Our question concerns Y2Sc3N5 (C2/m): for which strain along [100] under uniaxial stress is its density equal to 5.152 g/cm³, within a tolerance of 0.009 g/cm³? We answer it by calculation, using Quantum ESPRESSO 7.5 with PBEsol. It should be kept in mind that runs are possible at -3, -1.5, 0, +1.5 and +3 % and at no other settings.

The first run, at 0 %, gives 5.108 g/cm³. Our result is too low, and we use what is known to decide the next step. As stretching a crystal usually lowers its density, the appropriate setting is -3 %. With it we obtain 5.199 g/cm³.

A linear estimate from the last two runs places the target near -1.5 %. The closest setting we can use is -1.5 %, and there the result is 5.154 g/cm³. Since this value is close enough to the target of 5.152 g/cm³, the search is complete. It took three runs.